Adjusting pressure to set the mean nearest-neighbour distance of MgGeN2 (R3m)

Target: mean nearest-neighbour distance of MgGeN2 (R3m) equal to 1.869 Å, tolerance 0.002 Å. Variable: pressure. Method: PBEsol. Program: GPAW. Runs are available only at the following settings: 0, 5, 10 and 15 GPa.

At 15 GPa, the calculated value is 1.844 Å.

Because pressure usually brings the atoms closer together, and the value obtained so far is too low, the search moves to 5 GPa. This run gives 1.869 Å. This value lies within the tolerance around the target of 1.869 Å, so the search stops here.